# Search for a target minimum direct gap among crystals of space group R3m

The search seeks, among 12 crystals of space group R3m, one with a minimum direct gap of 1.600 eV to within 0.100 eV, calculating each candidate in turn with PBE in CP2K 2026.2.

The formation energy of each candidate, known from earlier calculations, is listed below.

```
candidate    formation energy (eV/atom)
ZrHf2GeO8                        −2.811
LuAlO3                           −3.188
BaSnO2                           −1.766
AlIn3P4                          −0.350
MgCdSeS                          −0.955
YGaN2                            −0.822
LiBiTe2                          −0.401
HfSi2GeO8                        −2.515
ScAl2In2N5                       −0.764
Sn4SeS7                          −0.324
Al2Ga2InAs5                      −0.380
Al7As3P4                         −0.596
```

The choice is guided by earlier results for crystals of space group R3m, in which the minimum direct gap is mostly smaller where the formation energy is higher.

For AlIn3P4, the first candidate, the minimum direct gap comes out as 0.828 eV.

To raise the result, MgCdSeS, with a lower formation energy of −0.955 eV/atom, is calculated next: 1.600 eV.

This crystal is therefore the one sought, and the search ends.